**Ionisation energy of films that contain yttrium and selection of a candidate**

The aim is to identify which of 14 films that contain yttrium has an ionisation energy of 5.65 eV, within 0.10 eV. The ionisation energy is calculated for one candidate at a time with PBE in GPAW 26.7.0.

The following values of band gap were taken from earlier calculations on the candidates.

| candidate | crystal structure | film | band gap (eV) |
|---|---|---|---|
| Y2O3(0001) | R-3c | 5.1 Å | 2.0 |
| YIn3O6(0001) | – | 10 Å, Y at the surface | 1.8 |
| YNbO4(001) | P2/c | 8.0 Å | 3.6 |
| YInP2(11-20) | R-3m | 8.0 Å | 0.4 |
| RbYS2(11-20) | R-3m | 4.1 Å | 3.0 |
| LuYBiAs(11-20) | R3m | 4.2 Å | 0.7 |
| NaYS2(11-20) | R-3m | 4.0 Å | 3.1 |
| LaYSc2In2N6(110) | – | 10 Å, La at the surface | 0.5 |
| YTeF(100) | P4/nmm | 10.1 Å | 1.0 |
| YIrC2(110) | Amm2 | 8.5 Å | 0.3 |
| YAlO3(11-20) | – | 11 Å, O at the surface | 4.0 |
| YPbPS(110) | P4/mmm | 5.8 Å | 0.3 |
| YBiO3(11-20) | P3m1 | 5.6 Å | 2.4 |
| YSc2N3(010) | Immm | 4.7 Å | 0.6 |

Earlier results for films that contain yttrium show that those with a larger band gap mostly have a higher ionisation energy. This is used to guide the choice of candidates.

The search begins with YAlO3(11-20), giving 6.55 eV.

Since the value was above the target, NaYS2(11-20) was tried next, with a smaller band gap of 3.1 eV. The result was 5.64 eV.

The result lies within the tolerance, and the crystal is taken as the one that was looked for.